# Which biaxial strain in the (001) plane gives SiGeO4 (Pmn2_1) the right mean nearest-neighbour distance

The question here is at which biaxial strain in the (001) plane the mean nearest-neighbour distance of SiGeO4 (Pmn2_1) reaches 1.847 Å, within 0.001 Å. We'll answer it with MACE-MPA-0 calculations in MACE 0.3.16. The runs are limited to 0, +0.8, +1.6 and +2.4 %, with nothing in between.

We start at +0.8 % and get 1.836 Å. The value so far is too low, and we know that stretching a crystal usually moves its atoms apart. That points us to +1.6 %, which gives 1.841 Å.

A linear estimate based on the last two runs says about +2.56 %. The nearest setting we have is +2.4 %, giving 1.847 Å. This is close enough to 1.847 Å, within the tolerance, so the search is done after three runs.